Runs in GPAW 26.7.0 with r2SCAN are used to find the pressure at which the lattice parameter a of Al2BN3 (P6_3mc) comes to 2.921 Å, to within 0.002 Å. The choice is restricted to 0, 4, 8 and 12 GPa.

Starting at 0 GPa, the value comes out at 2.953 Å. So far the result is too high. It is known that pressure usually shortens the lattice parameters. The search therefore moves to 4 GPa, which gives 2.936 Å. The last two runs, joined by a straight line, point to about 7.5 GPa. The run is made at 8 GPa, the nearest setting, and gives 2.920 Å. That is within the tolerance, so the search ends here.